The target is a mean nearest-neighbour distance of 3.155 Å for CaTe (rock salt), with a tolerance of 0.002 Å, and the setting to be varied is the pressure. The calculations are done with rev-vdW-DF2 in VASP. The calculations are possible at the settings 0, 0.5, 1 and 1.5 GPa and at no others.

The search begins at 0 GPa, where the result is 3.169 Å. Pressure usually brings the atoms closer together, as is known from physics. With the current value too high, this fixes the side on which the next setting lies, and 0.5 GPa was therefore run. Its result was 3.156 Å. With this result the target of 3.155 Å is met within the tolerance, and the search ends.